Which of 14 crystals that contain sulfur has a density of 6.225 g/cm³, within 0.100 g/cm³? We answer this by calculating the density of one candidate after another with PBEsol in VASP. The mean atomic mass of each candidate is already known and is listed below.

```
candidate,mean atomic mass (u)
AgAsSeS (R3m),73.5
Zr2TeS3 (R-3m),67.7
CdCu2PbTeS3 (Cm),83.8
KYSO (P2/m),44.0
LaSBr (P4/nmm),83.6
Ti2NiS4 (C2/m),40.4
CdAg2SnS4 (Ama2),71.9
PdSbS (P2_13),86.7
MgPbS2 (P4/mmm),73.9
Zr3S (R-3c),76.4
ZrHf3S8 (Pmm2),73.6
Cr3Ag2TeSe5S (P31m),77.2
MnCuS2 (R-3m),45.7
CaS2 (Immm),34.7
```

Earlier results for crystals that contain sulfur link a higher mean atomic mass to a higher density in most cases, and the candidates are chosen accordingly. CdAg2SnS4 is calculated first and gives a density of 5.013 g/cm³. This is below the target, so a crystal with a higher mean atomic mass is next: PdSbS, with 86.7 u. It gives 7.391 g/cm³. From the last two results, a linear estimate suggests a mean atomic mass of about 79.4 u. Among the remaining crystals, Cr3Ag2TeSe5S (77.2 u) is closest, and its value is 6.889 g/cm³. This is above the target, so a crystal with a lower mean atomic mass is next: AgAsSeS, with 73.5 u. It gives 6.303 g/cm³. This crystal is therefore the one sought, found after four runs.